# Reaching a target transverse strain in SrCuTeF (P4/nmm) by adjusting the strain along [100] under uniaxial stress

This section asks what strain along [100] under uniaxial stress brings the transverse strain of SrCuTeF (P4/nmm) to 0.43 %. A tolerance of 0.08 % applies, and the calculations use r2SCAN in the unnamed code. The accessible settings are limited to -2.4, -1.2, +1.2 and +2.4 %.

The initial run is made at −2.4 % and gives 0.77 %. So far the value is too high. The relevant fact is that a crystal that is stretched in one direction usually shrinks across it. Accordingly, +1.2 % is tried next. Its result is −0.38 %. Drawing a straight line through the two latest points places the target near −1.3 %. The run is made at −1.2 %, the nearest available setting, and gives 0.38 %. This result is within the tolerance. No further run is needed.